Which of 13 crystals that contain strontium has an effective hole mass of 2.9 mₑ, within 0.1 mₑ? The effective hole mass is calculated with LDA in SIESTA, one candidate at a time.

Table: band gap for each candidate, taken from earlier calculations.

| candidate | structure | band gap (eV) |
|---|---|---|
| SrMo2PbO8 | I-4 | 2.6 |
| NaSrP | P-62m | 1.2 |
| SrCaTi2O6 | Amm2 | 1.9 |
| Sr2SiGeO6 | Fm-3m | 1.2 |
| Sr2SnPbO6 | I4/m | 0.8 |
| SrSnO3 | P4/mbm | 1.7 |
| Sr2VAlO6 | Fm-3m | 1.3 |
| Ba3SrCl8 | Pm-3m | 5.3 |
| Ba3SrF8 | Pm-3m | 6.4 |
| SrCN2 | R-3m | 3.1 |
| SrTiGaIr | F-43m | 0.4 |
| Sr2ZrSnO6 | C2/m | 3.8 |
| SrTe | rock salt | 1.8 |

Earlier results hold a useful trend for crystals that contain strontium. Their effective hole masses mostly rise with their band gaps, so a larger band gap points to a larger effective hole mass, and this guides the choice.

Starting with SrTe, the effective hole mass comes out as 0.3 mₑ. The result is too low. With a larger band gap of 6.4 eV, Ba3SrF8 is next and gives 2.9 mₑ. Its value matches the target of 2.9 mₑ within the tolerance, so this is the crystal we were looking for.